The strain along [110] under uniaxial stress at which the band gap of MgF2 (rutile) reaches 11.15 eV, within 0.01 eV, was determined by calculations with G0W0@PBE in VASP. Before these calculations, the structures were relaxed with PBE. Calculations are restricted to the settings -0.8, 0, +0.8 and +1.6 %, and no others can be run.

The search was started at 0 %, where 11.12 eV was obtained. Too low a value was obtained, and one run does not show which way to go. A second run at +1.6 % gave 11.05 eV. From a straight line through the last two runs, the target is expected at about -0.69 %. The closest available setting is -0.8 %, and it gave 11.15 eV. The search was finished after three runs: at -0.8 %, 11.15 eV was obtained, which meets the target of 11.15 eV.

For reference, the runs are collected in the table below, in order of execution.

| strain (%) | band gap (eV) |
|---|---|
| 0 | 11.12 |
| 1.6 | 11.05 |
| -0.8 | 11.15 |